### Share of Cu replaced by Ag needed for a given distance to the site's neighbours of AlCu (P-1)

This search looks for the share of Cu replaced by Ag at which AlCu (P-1) has a distance to the site's neighbours of 2.608 Å, within 0.002 Å. Each run uses PBEsol in VASP. Runs are available only at 0, 6.67, 10 and 20 %.

Run one is at 10 % and gives 2.611 Å. The value exceeds the target. With only one run the direction is unclear. At 0 %, the second run gives 2.529 Å.

The results at 0 % and 10 % bracket the target. So 6.67 %, which lies between them, is next. It gives 2.607 Å. This is within the tolerance of the target, so the search stops.